We look for the strain along [010] under uniaxial stress that brings the density of BaTiO3 (Amm2) to 6.10 g/cm³ (tolerance 0.01 g/cm³), calculating with PBEsol in VASP. Keep in mind that runs are restricted to -1.5, 0, +1.5 and +3 %.

A first run at 0 % comes out at 6.03 g/cm³. The value so far is too low. Since stretching a crystal usually lowers its density, the next setting to try is -1.5 %. It gives 6.09 g/cm³. Good enough. The search is finished.